Target: a magnetocrystalline anisotropy energy of −0.094 meV/atom (tolerance 0.001 meV/atom) for Mn3Sn (P6_3/mmc), adjusted through the pressure. Method: PBEsol, VASP. The computed settings are restricted to 0, 2, 4 and 6 GPa.

Starting at 0 GPa, the calculation gives −0.079 meV/atom.

A value that is too high at the very end of the range leaves only the settings on one side to be tried, and the search accordingly moved to 4 GPa, where the result was −0.094 meV/atom. This meets the target within the tolerance, so the search terminates.